We search for the share of Mg replaced by Ga that sets the volume per atom of MgBe3 (P-6m2) to 11.488 Å³ within 0.030 Å³. Each run uses PBEsol in the unnamed code. Calculations are available only at 0, 33.3, 66.7 and 100 %.

We start at 100 %. This gives 10.965 Å³. The opening run, at an extreme setting, returns too low a value. This leaves settings on one side only. With 66.7 %, the result is 11.069 Å³. The last step went the right way but not far enough. We continue to 0 %. It gives 11.505 Å³. This agrees with the target within the tolerance, and the search ends. The exact value 11.488 Å³ corresponds to roughly 2.6 %, by interpolation between the runs.